**A screen of crystals of space group P4/mmm for a chosen elastic constant C33**

The task: find, among 13 crystals of space group P4/mmm, one with an elastic constant C33 of 118.09 GPa, to within 20.00 GPa. Each candidate is calculated separately with PBEsol in the unnamed plane-wave code.

Here is the volume per atom for each candidate, taken from earlier calculations.

| candidate | volume per atom (Å³) |
|---|---|
| Sr2ZrHfO6 | 13.965 |
| Ta5CoMo4 | 15.854 |
| RuW | 14.544 |
| Zr2TiTaN4 | 10.880 |
| CaZrAl2O6 | 9.703 |
| SrCd2Ag | 23.927 |
| Y2ZnPt | 21.205 |
| Ti2CuMo | 14.706 |
| Al2PtIr | 13.893 |
| HfTiC2 | 11.146 |
| TiTa2VC4 | 10.225 |
| TiAgIr2 | 14.631 |
| TiNiSi2 | 12.429 |

In crystals of space group P4/mmm, volume per atom and elastic constant C33 mostly move in opposite directions: a larger volume per atom goes with a lower elastic constant C33. Earlier results show this, and we use it here. We calculate TiNiSi2 first. It gives 282.34 GPa. Above the target. Next candidate: Ta5CoMo4, with a larger volume per atom of 15.854 Å³. Result: 403.46 GPa. The result for Ta5CoMo4 moved away from the target. This goes against the rule of thumb. So volume per atom is not all that counts. The search goes on. Since the result is too high, we choose a crystal with a larger volume per atom. This is Y2ZnPt, at 21.205 Å³. Its result is 117.36 GPa. So the search ends with this crystal, close enough to 118.09 GPa.